Which of the crystals that contain nickel has the wanted mean nearest-neighbour distance

Among 14 crystals that contain nickel, one is sought whose mean nearest-neighbour distance lies within 0.03 Å of 2.48 Å. Candidates are calculated one after the other, using PBEsol in VASP 6.6.1.

Each candidate is listed below with its mean atomic mass, which is already known.

| candidate | structure | mean atomic mass (u) |
|---|---|---|
| Ti3Ga2Ni3B | Amm2 | 52.2 |
| Fe3Co2Ni | P2/m | 57.3 |
| NiO | R-3m | 37.3 |
| V3Ni8Mo | C2/m | 59.9 |
| InNi | CsCl type | 86.8 |
| Ni4GeSn | P-6m2 | 71.0 |
| Sc3NiPt2 | P-3m1 | 97.3 |
| NiO | P4_2/mmc | 37.3 |
| La2Ni2I | P-6m2 | 104.4 |
| NiCu4Pd7Sn4 | P-43m | 95.8 |
| AlNiCu | half-Heusler | 49.7 |
| Al4NiCu3 | P4/mmm | 44.7 |
| NiPdIr2SiGe3 | Pm | 99.4 |
| LaNi3B2 | P6/mmm | 56.1 |

Earlier data on crystals that contain nickel link the mean atomic mass to the mean nearest-neighbour distance. A higher mean atomic mass there mostly means a larger mean nearest-neighbour distance. This directs the search.

1. The first candidate is Sc3NiPt2. Its mean nearest-neighbour distance comes out at 2.75 Å.
2. Too high. V3Ni8Mo is chosen next for its lower mean atomic mass of 59.9 u. The result is 2.49 Å.

The search ends with this crystal, after two runs. Its result is within the tolerance.